The share of Zn replaced by Mg at which the density of ZnTe (zinc blende) reaches 4.52 g/cm³, within 0.09 g/cm³, is sought by calculations with PBE+D3 in SIESTA. Only the settings 0, 25, 50, 75 and 100 % are available for runs.

The search is started at 75 %, where 4.13 g/cm³ is obtained.

This is too low, and one run does not show which way to go, so a second run is made at 50 %. It gives 4.56 g/cm³.

The tolerance is met, and the search is concluded after two runs.

Exactly 4.52 g/cm³ is estimated, by interpolation, to be reached at about 52.3 %.